The aim was to find, among 11 crystals that contain bismuth, a crystal whose formation energy is -2.043 eV/atom to within 0.080 eV/atom. Each candidate was calculated separately using MACE-MPA-0 in MACE 0.3.16.

The mean nearest-neighbour distance of each candidate is known from earlier calculations and is listed below.

| candidate | mean nearest-neighbour distance (Å) |
|---|---|
| Ca2TaBiO6 (C2/m) | 2.1119 |
| RbFe2Bi2 (I4/mmm) | 2.8504 |
| NaYBiI (P4/mmm) | 3.1679 |
| TaSn2BiO6 (Fm-3m) | 2.2258 |
| TlBi2 (P6/mmm) | 3.3405 |
| ScGaBi2O6 (R-3) | 2.1119 |
| NaBi (P4/mmm) | 3.4433 |
| KBiO3 (R-3) | 2.2603 |
| InBiO2 (P4mm) | 2.2972 |
| BaBiO3 (cubic perovskite) | 2.3951 |
| GaBi (zinc blende) | 2.7629 |

Earlier results for crystals that contain bismuth show that those with a larger mean nearest-neighbour distance mostly also have a higher formation energy, and this is used to guide the choice of candidates.

Starting with BaBiO3, the result is -1.958 eV/atom.

Since the result is above the target, I chose a crystal with a smaller mean nearest-neighbour distance, namely InBiO2 (2.2972 Å), which gave -1.179 eV/atom.

For InBiO2, the outcome departed from the target instead of approaching it, indicating that the mean nearest-neighbour distance is only a rough guide. Since the result is above the target, I chose a crystal with a smaller mean nearest-neighbour distance, namely ScGaBi2O6 (2.1119 Å), which gave -2.061 eV/atom.

At -2.061 eV/atom, ScGaBi2O6 satisfies the target of -2.043 eV/atom, after three runs in total.